The question is at which biaxial strain in the (001) plane the volume per atom of ZrN (rock salt) reaches 11.7 Å³, within 0.1 Å³. We answer it with MACE-MPA-0 calculations in MACE. For this question, the choice is limited to -3, -1.5, 0, +1.5 and +3 %, since those are the only settings at which runs are possible.

We start at 0 %. This gives 12.2 Å³. At this point the result is too high. It is known that stretching a crystal usually gives it more volume. Following that, the next run uses -3 %, and the value there is 11.7 Å³. The target is met at -3 %, with 11.7 Å³.